In this exercise we look for the biaxial strain in the (001) plane at which AlGa2InO6 (Cm) has a volume per atom of 11.43 Å³, within 0.02 Å³. The calculations are done with PBE in VASP. In this exercise the calculations can be carried out only at the settings -1.6, -0.8, 0, +0.8 and +1.6 %, so the answer must be chosen from among these values.

Our first run is made at +0.8 %, and it gives 11.68 Å³. At this stage the value is too high. It is known that stretching a crystal usually gives it more volume, and so the setting 0 % should bring the value closer to the target. The run gives 11.55 Å³. The straight line through the two latest runs meets the target at about −0.74 %. Taking the nearest available setting, −0.8 %, we find 11.44 Å³. This is within the tolerance of the target, so the search ends here.